Question for this entry: which of the 15 crystals that contain aluminium reaches a longitudinal speed of sound of 4.84 km/s (within 0.10 km/s)? Each candidate gets its own PET-OMAD-S calculation in UPET 0.3.1. Known beforehand for all candidates: the mean atomic mass, as follows.

| candidate | structure | mean atomic mass (u) |
|---|---|---|
| Al2GaAs2N | I-4m2 | 47.9 |
| AlCuS2 | I-42d | 38.7 |
| Al3Ga2InAs3P3 | P1 | 54.4 |
| Al2NiCu | P4/mmm | 44.1 |
| Al3GaSb2AsP | Pm | 62.5 |
| Al5As3P2 | Cm | 42.2 |
| AlRh | CsCl type | 64.9 |
| AlIn3Sb4 | P-4m2 | 107.3 |
| NbAlCu2 | Heusler | 61.7 |
| SrAlGeH | P3m1 | 47.1 |
| Al6AsP5 | Cm | 32.6 |
| HgAl2Se4 | spinel | 81.5 |
| Al3SbAs3P | Pm | 57.3 |
| Al2Pd3 | I4/mmm | 74.6 |
| AlGaAg2Se4 | I-4 | 78.5 |

For crystals that contain aluminium, earlier results suggest that when the mean atomic mass is higher, the longitudinal speed of sound is mostly lower. That guides my next pick. Starting with Al3Ga2InAs3P3, I get a longitudinal speed of sound of 5.42 km/s. The result is above the target, so I picked AlRh, with a higher mean atomic mass of 64.9 u. Result: 6.26 km/s. AlRh went the wrong way, contrary to the rule of thumb. Clearly the mean atomic mass is not the only factor. To bring the value down I chose HgAl2Se4, whose mean atomic mass of 81.5 u is higher. Its result is 4.28 km/s. The last two results point, along a straight line, to a mean atomic mass near 76.8 u. I ran AlGaAg2Se4, whose mean atomic mass is 78.5 u, and got 3.77 km/s. With AlGaAg2Se4 the result got further from the target, so the mean atomic mass alone does not decide it. To bring the value up I chose Al2Pd3, whose mean atomic mass of 74.6 u is lower. Its result is 4.84 km/s. This is within tolerance, so the search ends here after five runs.